### The mean nearest-neighbour distance of TaNbCN (Pmm2) and the strain along [010] under uniaxial stress needed to hit the target

The question was what strain along [010] under uniaxial stress brings the mean nearest-neighbour distance of TaNbCN (Pmm2) to 2.241 Å, give or take 0.002 Å. I searched for the answer with PBE in VASP 6.6.1. I can't choose the setting freely. The runs can be done at -2, -1, 0, +1 and +2 % and at no other values.

The first calculation was at +2 %. It came out at 2.249 Å.

The last result was too high, and since stretching a crystal usually moves its atoms apart, +1 % was the sensible next setting. That run gave 2.241 Å.

This is close enough to 2.241 Å, and the search ended with that run.